Target: an electron affinity of 3.5 eV, within 0.1 eV. Candidates: 12 films that contain oxygen. Each is calculated in turn with PBEsol in Quantum ESPRESSO.

The table below gives the band gap of every candidate. These values come from earlier calculations.

| candidate | crystal structure | film | band gap (eV) |
|---|---|---|---|
| BeO(101) | P4_2/mnm | 11.6 Å | 5.59 |
| LiNbO3(0001) | R-3 | 9.5 Å | 4.05 |
| BaSrZr2O6(100) | I-42m | 8.7 Å | 3.59 |
| LiScO2(001) | P4_12_12 | 6.6 Å | 3.40 |
| HfTiO4(001) | C2/m | 14.4 Å | 2.70 |
| ZrGeSO3(001) | – | 10 Å, S at the surface | 1.11 |
| Zn2CdO3(110) | I4/mmm | 4.5 Å | 0.42 |
| Zr3Ge2O10(001) | – | 8 Å, Ge at the surface | 2.60 |
| TiGeO4(010) | Cmmm | 6.4 Å | 1.82 |
| GaInCu2O4(11-20) | P-3m1 | 7.8 Å | 0.29 |
| Sb2PClO(100) | P4/nmm | 3.9 Å | 0.74 |
| Mg3ZnO4(11-20) | R-3m | 6.0 Å | 1.50 |

For films that contain oxygen, earlier results indicate that the electron affinity is mostly smaller where the band gap is larger. The search uses this to decide which candidate to try.

1. The first candidate is TiGeO4(010). Its electron affinity is 6.1 eV.
2. Too high. Next is a crystal with a larger band gap, BeO(101) at 5.59 eV. Result: 1.7 eV.
3. A straight line through the last two points meets the target near a band gap of 4.05 eV. Among those left, LiNbO3(0001) is nearest with 4.05 eV. Its result is 2.7 eV.
4. A straight line through the last two results puts the target at a band gap of about 2.82 eV. Of the candidates left, HfTiO4(001) comes nearest, with 2.70 eV. It gives 3.5 eV.

This crystal meets the target. Done.